Reaching a set maximum zone-centre phonon frequency without LO shift in AlP (wurtzite) by adjusting the biaxial strain in the (0001) plane

For AlP (wurtzite), the biaxial strain in the (0001) plane is varied until the maximum zone-centre phonon frequency without LO shift reaches 456.6 cm⁻¹ within 0.9 cm⁻¹. Each run is an LDA calculation in VASP. At present, the runs are limited to -2.25, -1.5, -0.75 and 0 %.

The search opens with a run at -1.5 %, which gives 450.8 cm⁻¹.
This is too low, and one run does not show which way to go, so a second run follows at -2.25 %. It gives 456.5 cm⁻¹.
With the target of 456.6 cm⁻¹ met within the tolerance, the search ends.